## Tuning the lattice parameter a of W2Si3Ge (Cmmm) by pressure

For W2Si3Ge (Cmmm), we seek the pressure giving a lattice parameter a of 4.5535 Å, with a tolerance of 0.0030 Å, from PET-OMAD-S calculations carried out in UPET 0.3.1. Calculations are available only at 0, 2.5, 5 and 7.5 GPa.

Starting at 5 GPa, we obtain 4.5348 Å. The value so far is too low. Since pressure usually shortens the lattice parameters, the next run used 0 GPa, which gave 4.5727 Å.

From the last two runs, a linear estimate puts the target at about 2.5 GPa. The closest available setting is 2.5 GPa, which gives 4.5533 Å. This result lies within the tolerance, which ends the search after three runs.